This search looks for the biaxial strain in the (0001) plane at which the band gap of ZnTe (wurtzite) comes to 1.67 eV, within 0.01 eV, using GLLB-SC in GPAW. All calculations use structures relaxed beforehand with PBE. The available runs cover 0, +0.8, +1.6 and +2.4 % and no other settings.

A first run at 0 % returns 1.79 eV. An extreme setting gives the first value, and that value is too high. The search therefore continues on the one remaining side with +0.8 %, which returns 1.76 eV. We keep the direction and extend the step to +1.6 %. The result is 1.67 eV. That is within the tolerance, which ends the search after three runs.